**Finding the biaxial strain in the (0001) plane that gives PbSbAsO6 (P-31c) a chosen band gap**

Problem: find the biaxial strain in the (0001) plane for which the calculated band gap of PbSbAsO6 (P-31c) lies within 0.050 eV of 3.439 eV. Method: HSE06@PBE, in GPAW 26.7.0. The structures were not relaxed with the same method: that step was done earlier with PBEsol. Only the following settings are available for runs: -2.4, -1.2, 0, +1.2 and +2.4 %.

The first run, at 0 %, gives 3.221 eV. The first value lies below the target. To learn which way to move, we add a run at -2.4 %, giving 3.658 eV. From a straight line through the last two points we estimate -1.2 %. The closest setting available is -1.2 %, giving 3.445 eV. This result is close enough to the target of 3.439 eV, and we stop here after three runs.